We search 11 crystals that contain lanthanum for a density of states near the Fermi level of 0.771 states/eV per atom, allowing a deviation of 0.020 states/eV per atom. The calculations, one candidate at a time, use PBEsol in VASP. The following table shows the mean nearest-neighbour distance for each candidate, as obtained in earlier calculations.

```
candidate         structure  mean nearest-neighbour distance (Å)
La2ScTiO6            P4/mmm                                 2.13
KLaNb2O6              I-42m                                 2.14
LaPdSb2              P4/nmm                                 2.96
LaZn2InAs            P4/nmm                                 2.72
Ba2LaIrO6               R-3                                 2.16
BaLaFe2O6               R32                                 2.07
LaVO3      cubic perovskite                                 2.08
La2MgPb            P6_3/mmc                                 3.01
LaCoCuSi2             I-4m2                                 2.51
La2NiRuO6            P4/mmm                                 2.06
LaPd                   Cmcm                                 3.00
```

Earlier results for crystals that contain lanthanum show that those with a larger mean nearest-neighbour distance mostly have a higher density of states near the Fermi level, and we use this to guide the choice of candidates.

The calculation for La2ScTiO6, our first candidate, yields 0.396 states/eV per atom.

That falls short of the target, so we move to LaPd, which has a larger mean nearest-neighbour distance of 3.00 Å. The calculation gives 0.749 states/eV per atom.

Too low. A crystal with a larger mean nearest-neighbour distance should bring us closer, so we try La2MgPb with 3.01 Å, which gives 0.784 states/eV per atom.

The search among the crystals is complete, since this one meets the target of 0.771 states/eV per atom.